You wanted to know what biaxial strain in the (0001) plane brings the volume per atom of BN (P6_3/mmc) to 8.644 Å³, give or take 0.010 Å³. I ran rev-vdW-DF2 calculations in VASP to find out. The calculations can only be run at -1.5, -1, -0.5 and 0 %.

Starting at −1 %, I obtained 8.739 Å³.

So far the value had come out too high. As stretching a crystal usually gives it more volume, the sensible next step was −1.5 %, and that run gave 8.643 Å³.

That falls within the tolerance, so no further runs were needed.

Interpolating between the runs, exactly 8.644 Å³ would be reached at about −1.495 %.